The question is which of 9 crystals of space group Cm that contain sulfur has a Debye temperature of 313.8 K, within 6.0 K. I calculate the Debye temperature with PBEsol in the unnamed code, one candidate at a time. Here is the mean nearest-neighbour distance for each candidate, as known from earlier calculations.

```
candidate      mean nearest-neighbour distance (Å)
ZnCdHg4S6                                     2.44
MgHgS2                                        2.47
Mg2ZnHgTeS3                                   2.42
Cu2HgGeTeSeS2                                 2.37
Zn3Ga3SbAs2S3                                 2.38
CdCu2SiSeS3                                   2.25
CdAg2SnTe3S                                   2.59
Hg2SeS                                        2.57
Cd3HgTe2SeS                                   2.63
```

Among crystals of space group Cm that contain sulfur, a larger mean nearest-neighbour distance mostly goes with a lower Debye temperature, according to earlier results. That guides which candidate I try. For Hg2SeS, the first candidate, the Debye temperature comes out at 151.9 K. The value is too low. Next is CdCu2SiSeS3, with a smaller mean nearest-neighbour distance of 2.25 Å, and it gives 309.7 K. This lies within the tolerance, so the search ends with this crystal after two runs.